### The strain along [100] under uniaxial stress that gives Ca2V2O5 (Pbam) a chosen uniaxial stress

Calculations with PBE, run in VASP, were used to find the strain along [100] under uniaxial stress that brings the uniaxial stress of Ca2V2O5 (Pbam) to -1.4 GPa, allowing a deviation of 0.3 GPa. Calculations for this entry are available only at -2.4, -1.2, +1.2 and +2.4 %.

The first run, at +2.4 %, gives 2.4 GPa. Given that more stretching needs more tensile stress, a result that is too high calls for a move toward +1.2 %. The run there gives 1.3 GPa. A straight line through the last two runs reaches the target at about -1.7 %. The nearest available setting is -1.2 %, which gives -1.4 GPa. The value is close enough to the target of -1.4 GPa, which ends the search after three runs.